Out of 12 crystals that contain platinum, I wanted one whose density of states near the Fermi level came to 0.653 states/eV per atom within 0.030 states/eV per atom. I ran PBE+rVV10L calculations in VASP 6.6.1, one candidate after another. The volume per atom of each candidate was already known from earlier calculations:

| candidate | structure | volume per atom (Å³) |
|---|---|---|
| PtSe2 | CdI2 type | 20.763 |
| Mn2FePt | P4/mmm | 12.827 |
| GaPt3 | Cu3Au type | 15.145 |
| ScPt | CsCl type | 17.839 |
| PtSnTe4 | P3m1 | 28.584 |
| FePt | P4/mmm | 13.845 |
| ZnPt3 | Cu3Au type | 15.000 |
| Al4Pt | I4/mmm | 15.740 |
| InPt3 | Cu3Au type | 16.397 |
| Al2Pt | antifluorite | 17.396 |
| AuPt | R-3m | 16.463 |
| PtSnSe4 | P3m1 | 24.393 |

Among crystals that contain platinum, earlier results showed volume per atom and density of states near the Fermi level mostly moving in opposite directions: a larger volume per atom usually meant a lower density of states near the Fermi level. This guided the choice.

The first candidate was Al4Pt, and its density of states near the Fermi level came out as 0.389 states/eV per atom.

That was too low, so I took a crystal with a smaller volume per atom next: Mn2FePt, with a volume per atom of 12.827 Å³. It gave 0.885 states/eV per atom.

From a linear estimate based on the last two results, the target corresponded to a volume per atom of roughly 14.190 Å³. The closest remaining candidate was FePt, at 13.845 Å³, which gave 0.662 states/eV per atom.

After three runs, FePt gave 0.662 states/eV per atom, which was within tolerance.